Question: at which pressure does the lattice parameter a of SiGe2C (P3m1) reach 3.50 Å, within 0.01 Å? Calculations with LDA in GPAW 26.7.0 are used to answer it. The settings at which a run can be performed are 0, 4, 8, 12 and 16 GPa, and no intermediate values are available.

The search starts at 8 GPa, which gives 3.54 Å.

The current value is too high. Since pressure usually shortens the lattice parameters, the next run moves to 16 GPa, which gives 3.45 Å.

By a linear estimate through the last two points, the target lies at about 11.6 GPa. The next run uses 12 GPa and yields 3.49 Å.

This meets the target of 3.50 Å within the tolerance, and the search is complete after three runs.